A search among crystals that contain gallium for a given formation energy

Which of 14 crystals that contain gallium reaches a formation energy of -1.27 eV/atom within 0.06 eV/atom? We answer this by calculating each candidate in turn with PBEsol in VASP 6.6.1.

From earlier calculations, the mean nearest-neighbour distance of each candidate is known:

| candidate | structure | mean nearest-neighbour distance (Å) |
|---|---|---|
| VGaSe2 | R-3m | 2.55 |
| ScGaSi2O7 | C2 | 1.71 |
| Y2Sc2GaInN6 | C2 | 2.20 |
| YGaIn2Te6 | P-6m2 | 2.88 |
| Ga2FeAu | P4/mmm | 2.55 |
| Mg3GaC | Pm-3m | 2.37 |
| Ga3SbAsP | P3m1 | 2.43 |
| AlGaAsP | Fmm2 | 2.39 |
| Sc4AlGaN6 | P4/mmm | 2.12 |
| Ga2Cd4O7 | P6_3/mmc | 2.09 |
| Al4GaInAs6 | P3m1 | 2.47 |
| Ga3As2P | Cc | 2.39 |
| GaIn3As2N2 | P-4m2 | 2.27 |
| Al2GaAs2P | P3m1 | 2.41 |

The search draws on earlier results for crystals that contain gallium, in which the formation energy is mostly higher where the mean nearest-neighbour distance is larger.

The first candidate is Mg3GaC, and its formation energy comes out as 0.13 eV/atom.

Since the value lies above the target, we choose a smaller mean nearest-neighbour distance and calculate Ga2Cd4O7 (2.09 Å), which gives -1.28 eV/atom.

It is the crystal the search is after, so no further candidate is checked.